Among 12 crystals of space group Pma2, we want the one that reaches a band gap of 0.99 eV, within 0.07 eV. We compute the band gap with PBEsol in Quantum ESPRESSO, one crystal after another. Earlier calculations tell us the formation energy of all the candidates. Let us write them down.

| candidate | formation energy (eV/atom) |
|---|---|
| La2CuAuSe4 | -1.297 |
| SrHfMo2P6 | -0.701 |
| BaPbO2 | -1.899 |
| HfZnCd | -0.053 |
| SrPbO2 | -1.966 |
| LiAgH2O2 | -1.010 |
| NaAgH2O2 | -0.921 |
| Sc2TaNbFe2Ru2 | -0.370 |
| Ga2Tl2TeSeS2 | -0.499 |
| Ga2Tl2SeS3 | -0.587 |
| KAgH2O2 | -0.916 |
| La2CuAgSe4 | -1.299 |

We lean on a trend from earlier results. In crystals of space group Pma2, the ones with a higher formation energy mostly show a smaller band gap, and that tells us where to look.

Our first calculation, for SrPbO2, gives a band gap of 1.16 eV. That is too high, so we pick a crystal with a higher formation energy: BaPbO2, at -1.899 eV/atom, which gives 1.73 eV. The rule of thumb fails for BaPbO2, whose result moves away from the target. We note that formation energy isn't all that counts and keep going. Since we're above the target, we try La2CuAuSe4, with its higher formation energy of -1.297 eV/atom. It gives 0.95 eV. That is the one we want, so we stop the search after three runs.